**Finding a crystal with a chosen longitudinal speed of sound among crystals that contain zinc**

The target is a longitudinal speed of sound of 5.3 km/s, within 0.1 km/s. The candidates are 10 crystals that contain zinc. One candidate at a time is calculated with PBEsol in the unnamed code. Earlier calculations provide the mean nearest-neighbour distance for all candidates. The table gives them.

| candidate | mean nearest-neighbour distance (Å) |
|---|---|
| MgZnSeS (P3m1) | 2.38 |
| Li2ZnSiS4 (Pmn2_1) | 2.21 |
| Zn2AlAgS4 (I-42m) | 2.31 |
| MgZn5Te5S (P3m1) | 2.56 |
| ZnTlAsSe (R3m) | 2.51 |
| Zn2HgTe2Se (P3m1) | 2.57 |
| Zn2Cd4SeS5 (P3m1) | 2.44 |
| ZnSnTe2 (Cm) | 2.80 |
| Zn4BeSe5 (I-4) | 2.33 |
| Zn4TeSe2S (P3m1) | 2.42 |

Earlier results for crystals that contain zinc show a trend. Those with a larger mean nearest-neighbour distance mostly have a lower longitudinal speed of sound. This guides the choice of candidate.

For Zn4BeSe5, the first candidate, the longitudinal speed of sound is 4.6 km/s. The value is too low. The search moves to a smaller mean nearest-neighbour distance. For Li2ZnSiS4, with 2.21 Å, the result is 5.3 km/s. With this result the search is complete after two runs. This crystal is the answer.